Which of 8 elemental crystals has an elastic constant C12 of 184.61 GPa, within 6.00 GPa? The elastic constant C12 is calculated for one candidate at a time with vdW-DF2 in SIESTA. Earlier calculations provide these values of the volume per atom:

```
candidate     volume per atom (Å³)
Si (diamond)                 21.66
Ta (bcc)                     19.07
Li (fcc)                     19.15
Mg (hcp)                     22.86
Sr (fcc)                     50.27
W (bcc)                      16.98
Mg (bcc)                     22.65
Sr (bcc)                     51.03
```

For elemental crystals, the elastic constant C12 mostly falls as the volume per atom rises. Earlier results show this. The choice of the next candidate follows it.

Sr (fcc) is calculated first. It gives 19.48 GPa. Too low. W is chosen next for its smaller volume per atom of 16.98 Å³. The result is 188.34 GPa. This is within tolerance. The search ends with W, at 188.34 GPa, after two runs.